Pressure as a control on the mean nearest-neighbour distance of Nb (bcc)

I now ask what pressure brings the mean nearest-neighbour distance of Nb (bcc) to 2.8383 Å, allowing a tolerance of 0.0020 Å. To find out, I carried out a series of SCAN calculations in GPAW. Calculations are available only at the following settings: 0, 2, 4 and 6 GPa.

I started the search at 6 GPa, where the value comes out as 2.8188 Å. The search has so far produced a value that is too low. As pressure usually brings the atoms closer together, the setting to try next is 4 GPa. Its result is 2.8286 Å. A linear estimate from the last two results places the target near 2.0 GPa. I therefore ran at 2 GPa, the closest setting available, which gives 2.8389 Å. This meets the target of 2.8383 Å within the tolerance, which concludes the search.